The task is to find the shear strain between [1-100] and [11-20] at which GaInO3 (R3c) has a mean nearest-neighbour distance of 1.9743 Å, within 0.0004 Å. The runs use PBEsol in VASP. Only the following settings are available: 0, +1.8, +3.6 and +5.4 %.

At +1.8 %, the first run gives 1.9768 Å.

A second run is needed to find the direction, since the value is too high. At 0 % it gives 1.9796 Å.

Draw a straight line through the last two results. It meets the target at roughly +3.4 %. Next run: +3.6 %, giving 1.9742 Å.

That meets the tolerance, and the search stops after three runs.